## Search over share of Ti replaced by Al for a chosen entropy at 298 K of TiB2 (P6/mmm)

The aim was to find the share of Ti replaced by Al at which the entropy at 298 K of TiB2 (P6/mmm) reached 9.9 J/(K·mol of atoms), within 0.2 J/(K·mol of atoms). Calculations with PBEsol in Quantum ESPRESSO were used. Runs were possible only at 0, 33.3, 66.7 and 100 %.

Run 1 was made at 0 % and gave 9.0 J/(K·mol of atoms). Run 1, at the end of the range, fell short of the target. The search therefore continued on the one remaining side with 33.3 %, which gave 10.0 J/(K·mol of atoms). This was within the tolerance, and the search for 9.9 J/(K·mol of atoms) ended after two runs. An interpolation between the runs placed an exact value of 9.9 J/(K·mol of atoms) at about 30.0 %.